# Screening crystals that contain cobalt by volume per atom

The question: which of 8 crystals that contain cobalt has a volume per atom of 15.4 Å³, within 0.2 Å³? The volume per atom is calculated with PET-MAD-S 1.6+D3(BJ) in UPET, one candidate at a time.

For each candidate, the mean atomic mass is already known:

```
candidate      structure  mean atomic mass (u)
CoAgO2              R-3m                 49.70
Co2SiGe             P2_1                 54.65
LiCoO2              R-3m                 24.47
TiCoSb      half-Heusler                 76.19
NaCoO2              R-3m                 28.48
Li2NbCo3O8          R-3m                 29.40
KCoO2               R-3m                 32.51
CoP2              P2_1/c                 40.29
```

For crystals that contain cobalt, mean atomic mass and volume per atom tend to rise together. A higher mean atomic mass mostly means a larger volume per atom. This trend steers the search. We calculate Li2NbCo3O8 first. Its volume per atom is 9.5 Å³. Too low. The next choice is Co2SiGe, whose mean atomic mass is higher, at 54.65 u. Its result is 11.0 Å³. Below the target, so we move to a higher mean atomic mass. TiCoSb (76.19 u) yields 16.3 Å³. The search ends here without a match. From the results so far and the rule that guided the search, the wanted crystal should have a mean atomic mass between 54.65 u and 76.19 u. None of the untried candidates has a mean atomic mass in that range. The closest result was that of TiCoSb, at 16.3 Å³.